Using SIESTA with LDA, we search for the biaxial strain in the (100) plane giving BaPd2SeC (P4mm) a density of 7.990 g/cm³, within 0.010 g/cm³. Any run has to use one of -1, 0, +1 and +2 %.

The first run, at +2 %, gives 7.828 g/cm³.

It is known that stretching a crystal usually lowers its density. As the current value is too low, the search moves to 0 % and obtains 7.989 g/cm³. The target of 7.990 g/cm³ is thus met within the tolerance after two runs.